### How the pressure sets the volume per atom of Si5Ge4Sn (R3m)

At which pressure does the volume per atom of Si5Ge4Sn (R3m) reach 21.6 Å³, within 0.1 Å³? We answer this with LDA calculations in SIESTA. Runs are only possible at the following settings: 0, 1, 2 and 4 GPa.

A first calculation at 0 GPa yields 22.1 Å³. It is well established that pressure lowers the volume per atom. With the current value too high, the sensible next choice is 2 GPa, and it yields 21.6 Å³. This meets the tolerance, and the search ends here, having taken two runs in total.